The task is to find the share of Ni replaced by Pd at which the lattice parameter a of Ni3Pt2 (C2/m) reaches 8.431 Å, within 0.060 Å. Calculations with PBEsol in VASP answer this. Calculations are available only at 0, 33.3, 66.7 and 100 %.

Run 1 is at 100 % and gives 8.716 Å. A value that is too high came from the first run. That run used a setting at the end of the range. The remaining candidates all lie on one side. 66.7 % comes next. The result is 8.565 Å. A linear estimate gives about 37 %. The run is made at 33.3 %, as close as the settings allow. The result is 8.289 Å. 33.3 % and 66.7 % are neighbouring settings. The target of 8.431 Å lies between their results. Neither result is within the tolerance. The closer one is 66.7 %, with 8.565 Å. A straight line between the two results reaches the target at about 50 %.